**Solution: a crystal among films that contain antimony with a set ionisation energy**

Among 9 films that contain antimony, we look for one with an ionisation energy within 0.040 eV of 4.892 eV. Calculations with r2SCAN in the unnamed code are run for one candidate at a time. The mean nearest-neighbour distance of the candidates, from earlier calculations, is as follows.

| candidate | crystal structure | film | mean nearest-neighbour distance (Å) |
|---|---|---|---|
| InCdSbS(11-20) | R3m | 4.4 Å | 2.560 |
| In6SbAs2P3(10-10) | P31m | 19.5 Å | 2.584 |
| Mg2SbN3(110) | Cmc2_1 | 15.4 Å | 1.990 |
| BSbO4(110) | I4_1/amd | 6.7 Å | 1.591 |
| Ti2GaPt2Sb(110) | I-42d | 10.7 Å | 2.547 |
| GaInSb2(11-20) | R3m | 11.4 Å | 2.692 |
| GaCdSbSe(11-20) | R3m | 6.5 Å | 2.535 |
| AlInSbAs(11-20) | P3m1 | 6.5 Å | 2.539 |
| KSbO3(10-11) | R-3 | 13.6 Å | 2.092 |

Among films that contain antimony, a larger mean nearest-neighbour distance mostly goes with a lower ionisation energy, according to earlier results. We use this to choose the next candidate.

The first candidate is GaCdSbSe(11-20), with an ionisation energy of 5.352 eV.

Too high. A larger mean nearest-neighbour distance should help, so the next candidate is GaInSb2(11-20), with a mean nearest-neighbour distance of 2.692 Å. It gives 4.729 eV.

A straight line through the last two results puts the target at a mean nearest-neighbour distance of about 2.651 Å. Among the remaining candidates, In6SbAs2P3(10-10) comes nearest, with 2.584 Å, and gives 5.004 eV.

We can now state the result of the search. Based on what has been computed and on the rule that directed the choices, the mean nearest-neighbour distance we are looking for lies between 2.584 Å and 2.692 Å. No untried candidate falls within these limits. The closest result remains that of In6SbAs2P3(10-10), at 5.004 eV.